## The longitudinal speed of sound of crystals of space group C2 and the choice of a crystal

A longitudinal speed of sound of 4.382 km/s, within 0.070 km/s, is sought among 10 crystals of space group C2, calculating the candidates one by one with PET-MAD-S 1.6 in UPET 0.3.1.

The following table gives, for each candidate, the mean nearest-neighbour distance obtained in earlier calculations.

| candidate | mean nearest-neighbour distance (Å) |
|---|---|
| Sc2In2P3F3 | 2.27 |
| Zn2Ga3InTe8 | 2.66 |
| Cd2Ge2As3P | 2.44 |
| Nb3WSi2 | 2.57 |
| Ga2Cu2TeS3 | 2.34 |
| Mg10InTl | 3.16 |
| Mg3ZnSi2Sn2N8 | 1.88 |
| Al2GaIn4As7 | 2.52 |
| Nb4P4Se3S | 2.51 |
| Ga2In4Sb3P3 | 2.52 |

Since earlier results for crystals of space group C2 mostly pair a larger mean nearest-neighbour distance with a lower longitudinal speed of sound, the search is steered accordingly. The calculation for Al2GaIn4As7, taken first, yields 4.486 km/s. Since the result lies above the target, the next candidate should have a larger mean nearest-neighbour distance. The choice is Nb3WSi2 (2.57 Å), giving 6.035 km/s. The rule of thumb fails for Nb3WSi2, whose result moved away from the target, so more than the mean nearest-neighbour distance is at work. The search goes on. Since the result is too high, Mg10InTl is taken next, with its larger mean nearest-neighbour distance of 3.16 Å. It gives 4.341 km/s. The result meets the target of 4.382 km/s within the tolerance, so this is the crystal sought.